## Search over biaxial strain in the (001) plane for a prescribed density of AlBN2 (P-4m2)

The aim here is to find the biaxial strain in the (001) plane for which AlBN2 (P-4m2) has a density of 3.211 g/cm³, to within 0.009 g/cm³. Calculations were carried out with VASP at the PBEsol level. Runs are available at 0, +1.5, +3 and +4.5 % and at no other settings.

At +1.5 %, the calculated value is 3.324 g/cm³. The current value is too high. As stretching a crystal usually lowers its density, the appropriate next setting is +4.5 %, and this yields 3.208 g/cm³. This meets the target within the tolerance, and the search is therefore complete.